### Screening of crystals that contain niobium for a chosen formation energy

I wanted to find which of 12 crystals that contain niobium has a formation energy of -1.77 eV/atom, within 0.09 eV/atom, calculating the formation energy for one candidate at a time with PBE in VASP. For each candidate, the mean nearest-neighbour distance from earlier calculations is as follows.

```
candidate,structure,mean nearest-neighbour distance (Å)
NbAlO4,P-4m2,1.909
TaNbV2O8,Pm,1.930
Nb2NO,R-3m,2.202
NbFeSn2O6,Pmm2,1.965
NbCrO4,I4_1md,1.946
Nb2ZnSe6,P4_2/mnm,2.560
TiNbAl6,Cmmm,2.713
TaNbP2,Imm2,2.542
TiNbAl10,P312,2.803
Nb3Ga3N8,Pm,1.936
ZrTi3Nb2N6,P3m1,2.164
YMg4NbO8,I-4,1.914
```

To choose among the candidates, I rely on earlier results for crystals that contain niobium, which show that those with a larger mean nearest-neighbour distance mostly have a higher formation energy.

I began with NbCrO4, whose formation energy I calculated as -2.40 eV/atom. Since the value falls short of the target, I took ZrTi3Nb2N6, whose mean nearest-neighbour distance is larger at 2.164 Å. The result was -1.48 eV/atom. Since the value exceeds the target, I took NbFeSn2O6, whose mean nearest-neighbour distance is smaller at 1.965 Å. The result was -1.71 eV/atom. This is the crystal the search was meant to find, and no further candidates need checking.